Among 11 crystals of the CdI2 type, I looked for one with a phonon-limited resistivity at 300 K of 21.5 μΩ cm to within 1.0 μΩ cm, running PBEsol in the unnamed code on one candidate after the other.

The table lists the Drude plasma energy for each candidate, as obtained in earlier calculations.

| candidate | Drude plasma energy (eV) |
|---|---|
| Nb2C | 3.191 |
| Ti2C | 3.367 |
| Cu2Pt | 7.242 |
| Cu2Ir | 6.648 |
| IrRu2 | 9.298 |
| W2Mo | 7.928 |
| Ta2C | 3.588 |
| NbRe2 | 8.375 |
| Hf2N | 4.214 |
| V2C | 2.476 |
| Al2Cu | 7.613 |

Among crystals of the CdI2 type, a higher Drude plasma energy has mostly gone with a lower phonon-limited resistivity at 300 K in earlier results, so the next candidate is chosen accordingly. First up is V2C. Its phonon-limited resistivity at 300 K comes out at 28.1 μΩ cm. That is too high, so the next pick has a higher Drude plasma energy: Ta2C, with 3.588 eV. It gives 14.8 μΩ cm. Drawing a straight line through the last two results gives a Drude plasma energy of roughly 3.028 eV. The closest remaining match is Nb2C at 3.191 eV, with a result of 34.7 μΩ cm. Too high. The next candidate is Ti2C, whose Drude plasma energy is higher at 3.367 eV, and it gives 21.7 μΩ cm. That matches the target within the tolerance, so the search stops with this crystal.